Question: which of 16 crystals that contain chlorine reaches a band gap of 1.661 eV, within 0.100 eV? I answer it one calculation at a time, with PBEsol+D3(BJ) in GPAW. All structures had been relaxed with r2SCAN first. Each candidate with its known mean atomic mass:

| candidate | structure | mean atomic mass (u) |
|---|---|---|
| Cs2AuPCl6 | P4/mmm | 70.6 |
| RbAuCl3 | C2/m | 77.8 |
| AuCl | I4_1/amd | 116.2 |
| Ag5Cl4F | I4/mmm | 70.0 |
| Rb2LiInCl6 | R-3m | 50.5 |
| Cs2SnCl6 | Fm-3m | 66.4 |
| CsRb3Li2In2Cl12 | R3m | 52.9 |
| Cs3P2BrCl8 | C2/m | 58.9 |
| Cs2NaLaCl6 | P4/mmm | 64.0 |
| CsCdCl3 | cubic perovskite | 70.3 |
| ZnSiCl6 | R-3 | 38.3 |
| ZnSiCl6 | P-3 | 38.3 |
| Cs2NaLaCl6 | Fm-3m | 64.0 |
| Au5Cl4F | I4/mmm | 114.6 |
| CsSnBrCl2 | P4/mmm | 80.5 |
| Cs3P2Br7Cl2 | Cm | 77.9 |

Among crystals that contain chlorine, a higher mean atomic mass has mostly gone with a smaller band gap in earlier results. This guides my choice. Starting with Cs2NaLaCl6 (P4/mmm): 2.948 eV. That is above the target. Next is CsSnBrCl2, with a higher mean atomic mass of 80.5 u. Result: 0.424 eV. A straight line through the last two results puts the target at a mean atomic mass of about 72.4 u. Of those left, Cs2AuPCl6 comes nearest, at 70.6 u. It gives 0.000 eV. The result for Cs2AuPCl6 moved away from the target, against the rule of thumb. So the mean atomic mass is not all that counts. I continue. Since the value is too low, the next choice is Cs2SnCl6, with a lower mean atomic mass of 66.4 u. The calculation returns 2.651 eV. Too high. Moving to a higher mean atomic mass, the next choice is CsCdCl3 (70.3 u), which yields 1.602 eV. This is the crystal I was looking for.